The task is to identify, from 13 crystals of space group R3m that contain phosphorus, a crystal whose effective electron mass equals 0.042 mₑ within 0.010 mₑ. I proceed candidate by candidate, calculating the effective electron mass with PBE in CP2K 2026.2. The crystal structures used here had previously been relaxed with PBEsol. From earlier calculations, the band gap of each candidate is already known. I list these values in the following table.

| candidate | band gap (eV) |
|---|---|
| Al5As4P | 1.411 |
| Ga5As4P | 0.630 |
| Al4InP5 | 1.180 |
| Ga5As2P3 | 1.041 |
| GaIn6P7 | 0.513 |
| Ga3InP4 | 1.053 |
| K3Li3AsP | 1.111 |
| Ga5AsP4 | 1.305 |
| Al2Ga3P5 | 1.573 |
| Al4InAs3P2 | 0.838 |
| Ca3AsPO8 | 4.295 |
| AlGa4P5 | 1.614 |
| Al4In3As4P3 | 0.862 |

For crystals of space group R3m that contain phosphorus, previous results indicate that the effective electron mass is mostly larger when the band gap is larger. This tells me which candidate to take next.

1. A first calculation, for Al4In3As4P3, gives 0.090 mₑ.
2. The result is above the target. Moving to a smaller band gap, I took Ga5As4P, at 0.630 eV, which gives 0.043 mₑ.

This is the crystal I was looking for, so the search ends here, after two runs.